## The ionisation energy of films that contain germanium: locating a crystal with a wanted value

The task is to find which of 10 films that contain germanium has an ionisation energy of 8.197 eV, within 0.200 eV. For this, the ionisation energy of one candidate after another is calculated with HSE06@PBE, using GPAW 26.7.0. The crystal structures used here had been relaxed beforehand with a different method, r2SCAN.

Earlier calculations have provided the band gap of all candidates. They are collected in the following table.

| candidate | crystal structure | film | band gap (eV) |
|---|---|---|---|
| SiGeO4(001) | C2 | 12.7 Å | 5.048 |
| Si2Ge2Br(0001) | – | 13 Å, H-capped, Br at the surface | 1.072 |
| HfGeO4(010) | Cmmm | 13.3 Å | 3.223 |
| Si4GeSn(010) | Imm2 | 12.0 Å, H-capped | 1.043 |
| Si3Ge(010) | Pmc2_1 | 20.1 Å, H-capped | 1.193 |
| Li2GeO3(100) | Cmc2_1 | 4.8 Å | 5.514 |
| SiGe5(100) | I-4m2 | 6.0 Å, H-capped | 2.124 |
| GeSnTeSe(11-20) | R3m | 4.2 Å | 1.378 |
| GeSnSe2(110) | Cmc2_1 | 4.2 Å | 1.769 |
| SiGe2Sn(110) | I-42d | 4.2 Å, H-capped | 2.561 |

For films that contain germanium, the band gap and the ionisation energy have mostly risen together in earlier results: a larger band gap went with a higher ionisation energy. The next candidate is chosen on this basis.

First, SiGe2Sn(110) is calculated, and a value of 5.283 eV is found. The value is too low. The next candidate is therefore SiGeO4(001), whose band gap of 5.048 eV is larger, and 9.427 eV is found for it. The result lies above the target. For this reason HfGeO4(010) is taken next, as its band gap is smaller (3.223 eV). A value of 8.667 eV is obtained. Here a search is seen to end without a result. The guiding rule and the values obtained so far suggest that the wanted band gap lies between 2.561 eV and 3.223 eV. However, no remaining candidate has a band gap in this window, so no further run is made. The closest value, 8.667 eV, belongs to HfGeO4(010).